## Target mean nearest-neighbour distance within a group of crystals of space group Cmcm

Target: a mean nearest-neighbour distance of 2.550 Å, within 0.030 Å. Candidates: 14 crystals of space group Cmcm. Each is calculated in turn with MACE-MPA-0+D3(BJ) in MACE.

Known mean atomic mass for each candidate:

```
candidate	mean atomic mass (u)
Lu3NbO7	66.35
CaAgPO4	34.70
CaLi2Nb2O7	29.31
NaY2CuS4	49.07
AgAuS	112.30
CuBiTeCl2	94.21
LiHO	7.98
GaAgBr4	82.87
La3ReO8	60.91
SnPbO3	74.78
ZnSn2O5	47.85
SrLi2Nb2O7	33.28
CuBiSCl2	75.10
CuBiSeCl2	84.48
```

In earlier data on crystals of space group Cmcm, candidates whose mean atomic mass is higher mostly also have a mean nearest-neighbour distance that is larger. The next pick relies on this.

La3ReO8 is calculated first. It gives 2.087 Å.

Too low. Next is a crystal with a higher mean atomic mass, CuBiTeCl2 at 94.21 u. Result: 2.751 Å.

A straight line through the last two points meets the target near a mean atomic mass of 84.13 u. Among those left, CuBiSeCl2 is nearest with 84.48 u. Its result is 2.632 Å.

By a straight line through the two latest results, the target lies near a mean atomic mass of 77.78 u. CuBiSCl2 is closest among the rest, at 75.10 u, and gives 2.557 Å.

CuBiSCl2 gives 2.557 Å, which meets the target. Total: four runs.